The task is to find the share of P replaced by Sb at which the mean nearest-neighbour distance of Al2AsP (P3m1) reaches 2.47 Å, within 0.01 Å. Calculations with PET-MAD-S 1.6 in UPET answer it. Settings are fixed in advance. They are 0, 33.3, 66.7 and 100 %, and runs are possible at these only.

The search starts at 0 %. The result is 2.40 Å. No setting lies past the one used first. That first value was too low. The search can therefore move in one direction only. It moves to 33.3 %, which gives 2.44 Å. A straight line through the last two runs reaches the target at about 58 %. The nearest available setting is 66.7 %. It gives 2.47 Å. The target is met. The search ends here, after three runs.